At which pressure does the mean nearest-neighbour distance of GeBiSbSe4 (I-4m2) reach 2.7587 Å, within 0.0060 Å? To answer this I ran calculations with PBEsol in VASP 6.6.1. Runs are possible only at the following settings: 0, 2, 4 and 8 GPa.

A first run at 0 GPa gave a value of 2.8102 Å. It is known that pressure usually brings the atoms closer together. As the value was too high, the next run used 4 GPa, and the result was 2.7456 Å. With the target between the values at 0 GPa and 4 GPa, I chose 2 GPa in between. It gave 2.7753 Å. Neither 2 GPa nor 4 GPa gives a result within the tolerance, although these two settings are neighbours and their results lie on either side of 2.7587 Å. Of the two, 4 GPa comes closest with 2.7456 Å. Interpolating linearly between them would put 2.7587 Å at about 3.1 GPa.